Which pressure gives VPb2BiO6 (P4/mmm) a lattice parameter a of 4.0960 Å? We accept any result within 0.0030 Å. To find out, we run PBEsol calculations in VASP. Only the following settings can be chosen for a run: 0, 2, 4 and 6 GPa.

Our starting point is 0 GPa. There the calculation gives 4.1593 Å. The current value is too high. Here the physics helps, since pressure usually shortens the lattice parameters. The next setting is therefore 4 GPa. It gives 4.1152 Å. A straight line through the two latest points crosses the target at roughly 5.7 GPa. So we go to 6 GPa, the nearest setting. This gives 4.0941 Å. This is within the tolerance. So the search stops here.